We looked for a crystal among 15 crystals that contain gallium whose volume per atom is 14.124 Å³, with a tolerance of 0.600 Å³. Each candidate was calculated in turn with PET-OMat-S in UPET 0.3.1. To guide the search, the table shows the known mean atomic mass of each candidate.

| candidate | structure | mean atomic mass (u) |
|---|---|---|
| ScGaIn2N4 | P-42m | 50 |
| Al5GaP6 | Pmm2 | 33 |
| EuGaNi2Si | I4mm | 73 |
| ScGa3N4 | Pm | 39 |
| NbGaCu4O8 | I-4m2 | 39 |
| Al3Ga2InAs6 | P3m1 | 65 |
| Al3Ga4N7 | R3m | 33 |
| Al2GaInAsP3 | Cm | 51 |
| Al5GaSb4P2 | Cm | 63 |
| YAlGa2N4 | Pm | 39 |
| MnGaPtOs | F-43m | 127 |
| AlGa3In2Sb6 | Pmm2 | 100 |
| Ta6GaSn | P-6m2 | 159 |
| Ga4As3P | I-42m | 67 |
| Ti2Ga6C | Fm-3m | 58 |

Previous results for crystals that contain gallium suggest that the mean atomic mass and the volume per atom tend to rise together: a higher mean atomic mass mostly means a larger volume per atom. We let this guide our choice.

For Al3Ga4N7, our first candidate, we get a volume per atom of 11.276 Å³. The result is too low. ScGaIn2N4, with a mean atomic mass of 50 u, is a candidate with a higher mean atomic mass, and it gives 14.598 Å³. That is close enough, so this is the one.